## Selecting a crystal from the crystals of three elements by its minimum direct gap

To find a crystal among 9 crystals of three elements with a minimum direct gap of 3.38 eV (within 0.10 eV), candidates were calculated one after another at the r2SCAN level using Quantum ESPRESSO. The crystal structures used in these calculations had previously been relaxed at the PBE+D3(BJ) level.

The previously known mean atomic masses of the candidates are collected in the following table.

| candidate | mean atomic mass (u) |
|---|---|
| Rb5PH2 (P4/mmm) | 58 |
| Hf2TiS6 (P-3m1) | 66 |
| Ag4I3Cl (P3m1) | 106 |
| WMoS4 (Pm) | 68 |
| AlB5N6 (P-6m2) | 14 |
| ZrIN (Pmmn) | 77 |
| ScB7N8 (Amm2) | 15 |
| AlB3N4 (Pmm2) | 14 |
| HfTiI8 (C2) | 124 |

Earlier results for crystals of three elements show that those with a higher mean atomic mass mostly have a smaller minimum direct gap. This guides the choice among the candidates.

The first candidate is Ag4I3Cl, with a calculated minimum direct gap of 1.50 eV. Being too low, this led us to a candidate with a lower mean atomic mass, namely ScB7N8 (15 u), for which the calculation gives 2.03 eV. As the result is too low, AlB5N6 was taken next because of its lower mean atomic mass, 14 u, and it gives 3.30 eV. This crystal is therefore the one that was looked for, and the search ends after three runs.